Which of 11 crystals of space group I4/m has a mean nearest-neighbour distance of 2.9433 Å, within 0.0300 Å, is settled here by calculating the candidates one after another with SevenNet-l3i5 in SevenNet 0.13.0.

The following table gives the known mean atomic mass of every candidate.

```
candidate  mean atomic mass (u)
Sr2CuWO6                  51.86
Ba2ZrPbO6                 66.91
Ba2TaBiO6                 76.06
Ca2ZrTiO6                 31.52
Ca2ZrSnO6                 38.61
Ca2NbBiO6                 47.80
Pb5TeS4                  129.18
Zr5Se4                    85.78
Sr2ScVO6                  36.71
Sr2ZrHfO6                 54.09
Sr2HfNbO6                 54.26
```

For crystals of space group I4/m, earlier results indicate that a higher mean atomic mass usually comes with a larger mean nearest-neighbour distance. The search uses this as a guide.

First, Ba2TaBiO6 is calculated, giving a mean nearest-neighbour distance of 2.2085 Å. Next comes Pb5TeS4, chosen for its higher mean atomic mass of 129.18 u because the last result was too low, and it yields 2.9549 Å. Since the result is close enough to the target of 2.9433 Å, this is the crystal sought, found after two runs.